### Tuning the elastic constant C11 of ZrCo2Si2 (I4/mmm) by varying the pressure

Runs with PBEsol in VASP are to find the pressure at which the elastic constant C11 of ZrCo2Si2 (I4/mmm) is 354.17 GPa, within 5.00 GPa. Choice of setting is restricted to 0, 5, 10, 15 and 20 GPa.

Start at 10 GPa, giving 383.72 GPa. Too high. A second run at 0 GPa shows which way to go. It gives 329.51 GPa. The last two points, joined by a straight line, give about 4.5 GPa. Closest available is 5 GPa, giving 357.43 GPa. This is within tolerance, and the search ends after three runs.